**Search for the strain along [0001] under uniaxial stress that gives Zn5SeS4 (R3m) a target volume per atom**

At which strain along [0001] under uniaxial stress does Zn5SeS4 (R3m) have a volume per atom of 20.372 Å³? A deviation of up to 0.010 Å³ is accepted. The search uses Stillinger-Weber calculations run in LAMMPS. Calculations can be performed at -2, -1, 0, +1 and +2 % and at no other setting.

Run 1: +2 %. Result: 20.571 Å³. The last result was too high. It follows from physics that stretching a crystal usually gives it more volume. The search accordingly proceeds to +1 %. The run gives 20.499 Å³.

By a straight line through the last two points, the target lies near -0.8 %. -1 % is the nearest setting available. It yields 20.378 Å³. This matches the target of 20.372 Å³ closely enough. The search ends.

Below, the runs are listed in the order in which they were carried out.

```json
[
  {"strain (%)": 2, "volume per atom (Å³)": 20.571},
  {"strain (%)": 1, "volume per atom (Å³)": 20.499},
  {"strain (%)": -1, "volume per atom (Å³)": 20.378}
]
```